The task is to find, among 10 crystals that contain indium, one with a band gap of 4.092 eV ± 0.100 eV. Candidates are calculated one after another with r2SCAN+rVV10 in VASP 6.6.1. The structures used here had been relaxed beforehand with a different method, PBEsol. The table gives the known mean atomic mass of all candidates.

```
candidate,structure,mean atomic mass (u)
Zn3GaInO6,R3m,43
GaInSbP,P3m1,84
Ga4InSb3As2,R3m,91
ScAlInN3,Imm2,38
TbInAu2,Heusler,167
InBN2,Pmn2_1,38
Al3InO6,Cm,29
In2AgSn2,I4/mmm,115
ZnIn4CdO8,F-43m,55
AlInAg2Te4,I-4,108
```

For crystals that contain indium, earlier results suggest that the mean atomic mass and the band gap mostly move in opposite directions. Candidates with a higher mean atomic mass are therefore expected to have a smaller band gap. We start with Ga4InSb3As2. Its band gap comes out as 0.000 eV. The value is too low, so the search turns to a lower mean atomic mass: Al3InO6, at 29 u, gives 4.026 eV. That is within the tolerance, so this is the crystal the search was meant to find.